Calculations with EAM in LAMMPS 22 Jul 2025, one candidate at a time, are to find which of 15 crystals of space group P-4m2 that contain platinum has a bulk modulus of 243 GPa within 3 GPa.

Earlier calculations supply the mean nearest-neighbour distance of the candidates, which the table below collects.

```
candidate   mean nearest-neighbour distance (Å)
Fe3Pd3Pt2                                2.6324
FeCo3Pt4                                 2.5697
Co3Pd3PtW                                2.6654
TiFeNi3Pt3                               2.5571
TaPt2W5                                  2.6276
Cu7Ag2Pt3                                2.5846
AlPtMo6                                  2.6014
Ta5Pt2W                                  2.6747
Co3Pt3Mo2                                2.6634
Fe2Ni3Pt3                                2.5503
Co3Ni3Pt2                                2.5424
FeCo2Ni4Pt                               2.4951
Fe2Co3Pt3                                2.5668
Fe3Co2Pt7                                2.6264
FeCo3Ni3Pt                               2.4967
```

Since earlier results for crystals of space group P-4m2 that contain platinum mostly pair a larger mean nearest-neighbour distance with a higher bulk modulus, the search is steered accordingly. For FeCo3Ni3Pt, the first candidate, the bulk modulus comes out as 179 GPa. The result is too low, which points to a larger mean nearest-neighbour distance. The next candidate is therefore Fe3Co2Pt7, with a mean nearest-neighbour distance of 2.6264 Å, and it gives 242 GPa. The crystal sought is thus found, its value meeting the target of 243 GPa within the tolerance.